# A worked example: biaxial strain in the (100) plane and the strain normal to the plane of TiSi2O6 (C222)

Our question: at what biaxial strain in the (100) plane does the strain normal to the plane of TiSi2O6 (C222) reach 2.474 %, within 0.200 %? We answer it with LDA calculations in VASP 6.6.1. We can only run the calculation at a fixed set of settings. These are -2.4, -1.2, +1.2 and +2.4 %.

Our starting point is +2.4 %. There the value is -2.523 %. We are too low at the moment. Recall that a crystal that is stretched in a plane usually gets thinner across it. This points us to -1.2 %, which gives 1.225 %.

A linear estimate from the last two runs puts the target near -2.4 %. We take the closest setting we have, -2.4 %. The result is 2.473 %. That is within the tolerance, so the search ends.